### Which of the films with (11-20) faces has the electron affinity we need

Out of 14 films with (11-20) faces, we want the one with an electron affinity of 2.17 eV within 0.10 eV. The electron affinity comes from LDA calculations in Quantum ESPRESSO, done candidate by candidate. Keep in mind that the geometries were taken from a PBE relaxation done beforehand.

Earlier calculations give the band gap for each candidate, as listed below.

```json
[
  {"candidate": "GaAlP2(11-20)", "crystal structure": "P3m1", "film": "9.7 Å", "band gap (eV)": 1.5},
  {"candidate": "ZrSiC2(11-20)", "crystal structure": "R3m", "film": "9.9 Å", "band gap (eV)": 0.7},
  {"candidate": "Cd2AsCl(11-20)", "crystal structure": "P3m1", "film": "9.0 Å", "band gap (eV)": 0.7},
  {"candidate": "AlGaInAs3(11-20)", "crystal structure": "P3m1", "film": "10.4 Å", "band gap (eV)": 0.8},
  {"candidate": "Zn4CdTe2S3(11-20)", "crystal structure": "R3m", "film": "8.3 Å", "band gap (eV)": 1.5},
  {"candidate": "Cs2IF(11-20)", "crystal structure": "R-3m", "film": "9.6 Å", "band gap (eV)": 3.3},
  {"candidate": "CdS(11-20)", "crystal structure": "wurtzite", "film": "8.4 Å", "band gap (eV)": 1.6},
  {"candidate": "GaInAsP(11-20)", "crystal structure": "R3m", "film": "8.3 Å", "band gap (eV)": 1.0},
  {"candidate": "Al4SbAsP2(11-20)", "crystal structure": "R3m", "film": "10.1 Å", "band gap (eV)": 0.4},
  {"candidate": "InBP2(11-20)", "crystal structure": "R3m", "film": "7.4 Å", "band gap (eV)": 0.5},
  {"candidate": "GaAlN2(11-20)", "crystal structure": "P3m1", "film": "9.5 Å", "band gap (eV)": 2.2},
  {"candidate": "MgAl2N2(11-20)", "crystal structure": "R-3m", "film": "9.1 Å", "band gap (eV)": 0.8},
  {"candidate": "Hg2SeS(11-20)", "crystal structure": "P3m1", "film": "8.7 Å", "band gap (eV)": 0.8},
  {"candidate": "BaSrF4(11-20)", "crystal structure": "R-3m", "film": "8.6 Å", "band gap (eV)": 5.6}
]
```

Earlier results for films with (11-20) faces show that those with a larger band gap mostly have a smaller electron affinity. We use this to guide the choice among the candidates.

First up is GaAlP2(11-20), with a result of 4.25 eV.

The result is above the target. We move to a larger band gap and pick Cs2IF(11-20) (3.3 eV), which gives 2.12 eV.

That is close enough to 2.17 eV, and this crystal is the one we were after.